# On the share of Ga replaced by Al at which GaAs (wurtzite) attains a set lattice parameter a

At which share of Ga replaced by Al does the lattice parameter a of GaAs (wurtzite) come to 4.050 Å, within 0.001 Å? Calculations with PBE, run in GPAW, are used to answer this. Runs can be performed at the following settings only: 0, 16.7, 66.7, 83.3 and 100 %.

First, 0 % is tried, giving 4.066 Å. An extreme setting was used first and produced a result above the target. Only one side of the range is left to search. 66.7 % gave 4.053 Å. A linear estimate from the last two runs puts the target near 82 %. The closest setting available is 83.3 %, which gives 4.050 Å. The target is reached within the tolerance, and the search is stopped.

For reference, the runs are tabulated below in the order in which they were made.

| share replaced (%) | a (Å) |
|---|---|
| 0 | 4.066 |
| 66.7 | 4.053 |
| 83.3 | 4.050 |